At which share of Ga replaced by Al does the lattice parameter c of EuGa4 (I4/mmm) come to 10.61 Å, within 0.01 Å? This is determined here with PBE calculations carried out in VASP 6.6.1. The calculations are possible at the settings 0, 25, 50, 75 and 100 % and at no others.

As a starting point, a run at 75 % yields 11.08 Å. The result so far is too high, but with only one point the direction of change is not yet known. A second run at 50 % gives 11.05 Å. The direction of the last step was right, but its size was not sufficient. At 0 %, further along, the calculation gives 10.62 Å. With this result the target of 10.61 Å is met within the tolerance, and the search ends.